For Li4PbSe2I2 (P4/mmm), the task is to tune the strain along [100] under uniaxial stress until the band gap is 1.38 eV, within 0.01 eV. Each setting is calculated with mBJ in VASP 6.6.1. The crystal structures were relaxed beforehand with PBE, a different method from the one used for these values. We can run the calculation at 0, +1.2, +2.4 and +3.6 %, but not at settings between these values.

The search begins at 0 %, with a result of 1.45 eV. The first run already used the setting at the end of the range, and its value came out too high. Only settings on one side remain, so the next run used +2.4 %, which gave 1.31 eV. Drawing a straight line through the last two results puts the target at roughly +1.2 %. The next run was therefore at +1.2 %, the nearest available setting, and gives 1.38 eV. The value is within the tolerance, and we stopped the search at this point, after three runs in total.